The aim is to find the biaxial strain in the (0001) plane at which the mean nearest-neighbour distance of ScAl3O6 (P-3m1) reaches 1.885 Å, within 0.001 Å. This is determined by a series of PBEsol calculations in VASP 6.6.1. Within this study, a crystal can be evaluated at -3, -2, -1 and 0 % only.

Starting at 0 %, one obtains 1.893 Å.

The result up to this point is too high. Given that stretching a crystal usually moves its atoms apart, the setting -1 % is examined next. It gives 1.887 Å.

The direction of the last step was correct, but its size was insufficient. At -3 %, further along, the result is 1.876 Å.

The target is bracketed by the runs at -3 % and -1 %. A run at -2 %, between these settings, returns 1.882 Å.

Although 1.885 Å lies between the results for -2 % and -1 %, which are adjacent among the available settings, neither result falls within the tolerance. Of the two, -1 % comes closest, with 1.887 Å. Interpolating linearly gives an estimate of about -1.4 %.